For GaBAsN (P-6m2), the biaxial strain in the (0001) plane is varied until the volume per atom lies within 0.030 Å³ of 15.636 Å³. The volume per atom at each setting is calculated with LDA in SIESTA 5.4.2. Runs are available only at -1, -0.5, 0, +0.5 and +1 %.

A first calculation at 0 % yields 15.518 Å³. The last result is too low. Given that stretching a crystal usually gives it more volume, the search continues with +1 %. The result there is 15.750 Å³. A straight line through the last two runs reaches the target at about +0.51 %. The nearest available setting, +0.5 %, gives 15.625 Å³. The result matches the target of 15.636 Å³ within the tolerance, so the search stops after three runs.